For BaO2 (I4/mmm), we search for the strain along [001] under uniaxial stress that gives a minimum direct gap of 2.00 eV within 0.01 eV, calculating each setting with PBEsol in GPAW. Keep in mind that calculations are available only at -3, -2, -1 and 0 %, so the answer has to be one of these settings.

A first run at -3 % gives 1.88 eV. A value that is too low at an extreme setting leaves only one direction open. Accordingly, -2 % was examined next, and it gave 1.92 eV. The linear estimate through the last two runs is about 0.0 %. At 0 %, the nearest setting available, the result is 2.00 eV. That is within the tolerance, which ends the search after three runs.

The table below lists all runs described above, in the order in which they were made.

| strain (%) | minimum direct gap (eV) |
|---|---|
| -3 | 1.88 |
| -2 | 1.92 |
| 0 | 2.00 |